The question was at which share of Li replaced by Na the density of LiAlO2 (P4_12_12) reaches 2.665 g/cm³, to within 0.004 g/cm³. I've tried to answer it with PBEsol calculations in ABINIT. We can run at 0, 25, 50, 75 and 100 %, but not at anything in between or beyond those.

The first run, at 25 %, gave 2.632 g/cm³.

This falls short of the target. With only one point it is unclear in which direction to move, so the next run was at 0 %, which gave 2.623 g/cm³.

The result got worse rather than better, so I tried the opposite direction with a run at 50 %, which gave 2.654 g/cm³.

A linear estimate from the last two points puts the target at roughly 68 %, so the next run was at 75 %, the closest available setting, giving 2.672 g/cm³.

So the search ends without a match. The target, 2.665 g/cm³, falls between the results for the neighbouring settings 50 % and 75 %, and neither is within the tolerance. The closest result is 2.672 g/cm³, for 75 %. On a straight line between the two, the target would be met at about 65 %.